Search among crystals that contain iodine for a specified band gap

Among 13 crystals that contain iodine, a crystal with a band gap of 1.7 eV ± 0.2 eV is sought. Candidates are calculated one after another using GPAW 26.7.0 at the PBE level.

Values of formation energy from earlier calculations are given for all candidates in the following table.

| candidate | formation energy (eV/atom) |
|---|---|
| Cu2IBr (Pmc2_1) | -0.2771 |
| CsRbMg2I6 (P-6m2) | -1.3894 |
| In4Tl4IBr4Cl3 (I4mm) | -0.8052 |
| K2IBr (P4/mmm) | -1.6463 |
| Pb3As4P2I4 (P3m1) | 0.1275 |
| KNa2SbI6 (P4/m) | -0.9221 |
| Ba6SiGeI4 (Fdd2) | -1.2546 |
| TiHI (P6_3/mmc) | -0.0790 |
| Cs5ICl4 (P4/mmm) | -1.8388 |
| Mn2Cd2AsPI2 (P3m1) | -0.0580 |
| CsSnI2Cl (Pmmm) | -1.1836 |
| Rb5ICl4 (P4/mmm) | -1.7920 |
| K2Au2I3F3 (Fmm2) | -1.2006 |

Earlier results for crystals that contain iodine show that those with a higher formation energy mostly have a smaller band gap. This is used to guide the choice of candidates.

The search begins with CsRbMg2I6, giving 3.1 eV. Since the value was above the target, In4Tl4IBr4Cl3 was tried next, with a higher formation energy of -0.8052 eV/atom. The result was 1.7 eV. The result lies within the tolerance, and the crystal is taken as the one that was looked for.